**Searching among crystals that contain zinc for a given band gap**

Calculations with rev-vdW-DF2 in CP2K are used to search 10 crystals that contain zinc for one whose band gap comes to 0.56 eV, allowing a deviation of 0.08 eV, with one candidate calculated at a time. For each of the candidates, the formation energy is known from previous calculations, as summarised in the table that follows.

```
candidate     structure  formation energy (eV/atom)
Mg3ZnSe4          P-43m                       -1.07
ZnCd4HgS6            Pm                       -0.68
Zn3HgTe2S2         P3m1                       -0.51
ZnGaInTe4           I-4                       -0.45
ZnIn2Ag         Heusler                        0.10
ZnAl2Se4            I-4                       -0.85
ZnCd2Te3          I-4m2                       -0.40
ZnCdSe2            P3m1                       -0.60
ZnTe        zinc blende                       -0.42
ZnPt3        Cu3Au type                       -0.31
```

Earlier results for crystals that contain zinc show that those with a higher formation energy mostly have a smaller band gap, and this trend guides the choice of candidates.

The search opens with Mg3ZnSe4, for which the band gap comes to 1.90 eV.

The result lies above the target, so the next candidate should have a higher formation energy. This is ZnGaInTe4, whose formation energy is -0.45 eV/atom, and it yields 0.88 eV.

A linear estimate based on the last two results suggests a formation energy of about -0.26 eV/atom. Of the remaining crystals, ZnPt3 (-0.31 eV/atom) lies nearest to this, and its result is 0.00 eV.

A straight line through the last two results puts the target at a formation energy of about -0.40 eV/atom. Among the remaining candidates, ZnCd2Te3 comes nearest, with -0.40 eV/atom, and it gives 0.60 eV.

This is accordingly the crystal that the search set out to find.